Target: a lattice parameter c of 5.455 Å ± 0.007 Å for AgAu4Pd (P-6m2). The setting varied is pressure, and each run is a PET-MAD-S 1.6 calculation in UPET. The available settings are limited to 0, 3, 6, 9 and 12 GPa.

At 0 GPa, the starting point, the result is 5.573 Å.

The current value is too high, and pressure usually shortens the lattice parameters. The search therefore continued with 6 GPa, which produced 5.489 Å.

A straight line through the last two runs reaches the target at about 8.4 GPa. The nearest available setting is 9 GPa, which gives 5.455 Å.

The result falls within the tolerance, which completes the search.